## The volume per atom of Ca4Bi2O (I4/mmm) as a function of share of Bi replaced by As, with a search for a target value

Here I determine, with r2SCAN calculations in VASP, the share of Bi replaced by As at which Ca4Bi2O (I4/mmm) has a volume per atom of 24.2 Å³ within 0.2 Å³. The available settings are 0, 25, 50, 75 and 100 %, and I have no runs between them.

Starting at 0 %, I get 26.6 Å³. At the extreme setting used first, the computed value is too high. The remaining settings lie on a single side, and 25 % is taken next. It gives 25.8 Å³. From a straight line through the last two points, the target should lie at about 75 %. The closest setting I can use is 75 %, and it gives 23.8 Å³. Since the target falls between the runs at 25 % and 75 %, I run next at 50 % in between and get 24.8 Å³. The closest result I obtained is 23.8 Å³, for 75 %. It is not within the tolerance of the target. The neighbouring settings 50 % and 75 % bracket 24.2 Å³, and a straight line between their results crosses it at about 65 %.